The question is which of 9 crystals that contain aluminium has a maximum zone-centre phonon frequency without LO shift of 302.5 cm⁻¹, within 20.0 cm⁻¹. The maximum zone-centre phonon frequency without LO shift is calculated for one candidate at a time with r2SCAN in the unnamed code.

For each candidate, the mean nearest-neighbour distance is known from previous calculations and is shown below.

```
candidate,structure,mean nearest-neighbour distance (Å)
Zn2AlInO5,P6_3/mmc,1.9474
TaAl5CuW,P4/mmm,2.6670
Al5InAs6,P31m,2.4686
ScAlSb2O6,R3m,1.9552
Al2PN,P3m1,2.0235
AlGa2AsP2,Imm2,2.3760
Al2Ga2SbAs3,Amm2,2.4834
Sc2Al2InN5,C2/m,2.0945
AlGaBi2,P-4m2,2.7544
```

For crystals that contain aluminium, earlier results show that the maximum zone-centre phonon frequency without LO shift is mostly lower where the mean nearest-neighbour distance is larger, so the search follows that trend.

Starting with ScAlSb2O6, the calculation gives 760.5 cm⁻¹.

Being too high, this calls for a candidate with a mean nearest-neighbour distance that is larger. TaAl5CuW, at 2.6670 Å, gives 385.1 cm⁻¹.

The result is too high, so a crystal whose mean nearest-neighbour distance is larger comes next. That is AlGaBi2 (2.7544 Å), which gives 293.4 cm⁻¹.

This is the crystal we were looking for, so the search stops here.